**Finding a crystal with a set phonon-limited resistivity at 300 K among crystals of three elements**

I searched 14 crystals of three elements for one with a phonon-limited resistivity at 300 K of 29 μΩ cm, allowing 1 μΩ cm either way. The phonon-limited resistivity at 300 K of each candidate came from a separate PBEsol calculation in the unnamed code.

We already have the Drude plasma energy of each candidate from previous calculations. They are:

| candidate | structure | Drude plasma energy (eV) |
|---|---|---|
| Ti3Rh2Mo | P4/mmm | 3.8 |
| NbCo2Ru | P4/mmm | 5.4 |
| BaAl3Cu | I4mm | 4.9 |
| Ru3WSi2 | P4/mmm | 5.6 |
| V2AlC | R3m | 4.1 |
| TaAl2Ru3 | P4/mmm | 4.9 |
| Nb2SiC | P-6m2 | 3.3 |
| Pt2SiGe | P4mm | 4.6 |
| ZrTiSi | P4/nmm | 3.7 |
| NiCuSn2 | P-3m1 | 7.0 |
| CaGaN | P4/nmm | 4.2 |
| HfTaAl4 | F-43m | 4.2 |
| Zr3MoSi2 | Fmm2 | 3.5 |
| LuRu2Si2 | I4/mmm | 4.7 |

For crystals of three elements, earlier results suggest a trend: the Drude plasma energy and the phonon-limited resistivity at 300 K tend to move in opposite directions, so those with a higher Drude plasma energy mostly have a lower phonon-limited resistivity at 300 K. This guides which one to pick. The search begins with HfTaAl4. Its phonon-limited resistivity at 300 K is 20 μΩ cm. The value is too low. Going to a lower Drude plasma energy leads to Nb2SiC at 3.3 eV, which gives 48 μΩ cm. The last two results, joined by a straight line, reach the target at a Drude plasma energy near 3.9 eV. Ti3Rh2Mo is the nearest remaining candidate, at 3.8 eV, and comes out at 29 μΩ cm. That is close enough to 29 μΩ cm, so the search stops with this crystal.